The question is which pressure brings the maximum zone-centre phonon frequency without LO shift of NaScO2 (I4_1/amd) to 485.40 cm⁻¹, within 1.00 cm⁻¹. Calculations with PBEsol in Quantum ESPRESSO answer it. The set of possible settings is limited to 0, 1.5, 3, 4.5 and 6 GPa.

The first run, at 3 GPa, gives 499.92 cm⁻¹.

The value exceeds the target. One run cannot show which way to go. A second run at 1.5 GPa gives 492.78 cm⁻¹.

The linear estimate from the last two runs is about -0.1 GPa. The closest setting on offer is 0 GPa. The result is 485.29 cm⁻¹.

The result lies within the tolerance. No further runs are needed.